For Ge5PbC2 (P3m1), we seek the pressure at which the volume per atom comes to 15.38 Å³ within 0.10 Å³, using PBEsol calculations in GPAW 26.7.0. Calculations are available only at 0, 4, 8 and 16 GPa, so the answer must be chosen from these settings.

The search begins at 0 GPa with a value of 17.56 Å³.

Because pressure lowers the volume per atom, a value that is too high calls for a move to 4 GPa. That setting gives 16.86 Å³.

A straight line through the two latest results gives about 12.5 GPa for the target. The nearest available setting, 16 GPa, yields 15.31 Å³.

With 15.31 Å³ at 16 GPa, the target of 15.38 Å³ is met after three runs.